### Searching single layers for a target effective hole mass

Calculations with VASP 6.6.1 at the r2SCAN+D3(BJ) level are applied to 9 single layers, one at a time, to find a crystal whose effective hole mass is 2.02 mₑ within 0.05 mₑ. For each of the candidates, the band gap has already been calculated in earlier work, and these values are collected in the table below.

| candidate | band gap (eV) |
|---|---|
| PbO | 3.153 |
| GeSn3S8 | 1.524 |
| MgMn2O8 | 2.069 |
| Mo4Se7S | 1.587 |
| HfS2 | 1.661 |
| ZrS2 | 1.538 |
| BiSb5Te7Se2 | 0.829 |
| W2SeS3 | 1.895 |
| WMo2Se3S3 | 1.710 |

Among single layers, earlier results indicate that a larger band gap mostly goes together with a larger effective hole mass, which served as a guide in selecting the next candidate.

1. The search starts with BiSb5Te7Se2, for which the calculation gives 0.41 mₑ.
2. The value lies below the target, which points to a candidate whose band gap is larger. For MgMn2O8, with 2.069 eV, the result is 2.05 mₑ.

The crystal thus satisfies the requirement, and the search concluded after two runs.